## Finding the biaxial strain in the (0001) plane that gives Ti5TaAl2C4 (P3m1) a chosen density

This section records a search for the biaxial strain in the (0001) plane at which the density of Ti5TaAl2C4 (P3m1) equals 5.415 g/cm³ to within 0.010 g/cm³. All runs used PET-OMat-S in UPET 0.3.1. Calculations are possible at -1.2, 0, +1.2 and +2.4 % only, and at no other setting.

The first run, at 0 %, gives 5.607 g/cm³.
So far the value is too high. Since stretching a crystal usually lowers its density, I moved to +2.4 %, which gives 5.415 g/cm³.
The result meets the target of 5.415 g/cm³ within the tolerance, so the search ends after two runs.